**Finding the share of B replaced by Ga that gives BN (P-6m2) the wanted lattice parameter a**

To find the share of B replaced by Ga that brings the lattice parameter a of BN (P-6m2) to 3.127 Å, within a tolerance of 0.040 Å, a sequence of rev-vdW-DF2 calculations was run with Quantum ESPRESSO 7.5. Because runs can be performed only at 0, 33.3, 66.7, 83.3 and 100 %, the discussion that follows is confined to these settings.

The opening run is made at 33.3 % and returns 2.731 Å. Being too low, the value calls for a second run to find the direction, and at 66.7 % this yields 2.970 Å. On a linear estimate the target lies at about 89 %, and at 83.3 %, the nearest setting available, one obtains 3.103 Å. The result is therefore close enough to the target, and the search concluded after three runs.